Tuning the volume per atom of CdSe (zinc blende) by pressure

The question is which pressure brings the volume per atom of CdSe (zinc blende) to 27.37 Å³, within 0.20 Å³. Each run uses PBEsol in VASP. Runs can be made at 0, 2, 4, 6 and 8 GPa and at no other settings.

The search starts at 0 GPa and gets 28.24 Å³. So far the result is too high, and pressure lowers the volume per atom. The search therefore moves to 2 GPa: 27.26 Å³. This is within tolerance of the target, 27.37 Å³, and the search ends after two runs.